## Which of the crystals of space group C2 has the band gap I want?

I look for a band gap of 1.383 eV, within 0.200 eV, among 11 crystals of space group C2. The calculations are done with r2SCAN in VASP, one crystal at a time. The crystal structures had been relaxed beforehand with a different method, PBE. The following table gives the mean atomic mass of the candidates, which is known beforehand.

```
candidate    mean atomic mass (u)
In2AgAuI2N2                 102.0
TiSi2O6                      22.2
GeCO4                        24.8
ZnCdP2O7                     32.0
Cu4SiCO6                     32.5
ZrSnSe2S2                    72.0
Cs2VBiO4                     73.7
HfSi2GeO8                    36.3
HfSi2O6                      36.7
ZrSi2O6                      27.0
Si4GeSnO12                   27.5
```

Among crystals of space group C2, a higher mean atomic mass has mostly gone with a smaller band gap in earlier results, so I let that steer the search. The first candidate is HfSi2O6. It gives 5.590 eV. Too high, then. I move to In2AgAuI2N2, whose mean atomic mass is higher at 102.0 u, and get 0.156 eV. Since the value lies below the target, I choose a crystal with a lower mean atomic mass. This is Cs2VBiO4 (73.7 u), which gives 0.614 eV. The value falls short, so I look for a lower mean atomic mass and pick ZrSnSe2S2, at 72.0 u. Its result is 1.339 eV. The result lies within the tolerance of the target, which makes this the crystal I wanted.